Which of 10 crystals that contain tellurium has a maximum atomic spin moment of 4.32 μB, within 0.20 μB? I calculated the maximum atomic spin moment with r2SCAN in the unnamed code, one candidate at a time.

Earlier calculations give the volume per atom of all candidates, as listed below.

```
candidate             volume per atom (Å³)
Mn3CdTe4 (P-43m)                     32.97
MnTe (NiAs type)                     24.47
MnCd3Te4 (P-43m)                     34.33
Eu3Te2S (P-3m1)                      31.67
SrMnTeO6 (P312)                      13.45
Mn4GeTe5 (R-3m)                      25.56
CuPb2TeO6 (I4/m)                     12.95
Na2Cu2TeO6 (C2/m)                    12.27
Co3TeO6 (R3)                         10.67
Li4Nb3Mn3Te2O16 (Cm)                 12.34
```

For crystals that contain tellurium, earlier results indicate that a larger volume per atom mostly goes with a larger maximum atomic spin moment, and I chose the candidates with this in mind.

A first run for Mn3CdTe4 gives 4.61 μB. The result lies above the target, so the next candidate was Eu3Te2S, with a smaller volume per atom of 31.67 Å³. Its result is 6.87 μB. Here the result for Eu3Te2S went against the rule of thumb, away from the target. Since the volume per atom does not settle it, the search continues. Since the result is too high, the next candidate has a smaller volume per atom. I chose SrMnTeO6 (13.45 Å³), which gives 2.64 μB. Too low, so I looked for a larger volume per atom and took MnTe (24.47 Å³). The result is 4.38 μB. This crystal meets the target of 4.32 μB, and I ended the search here.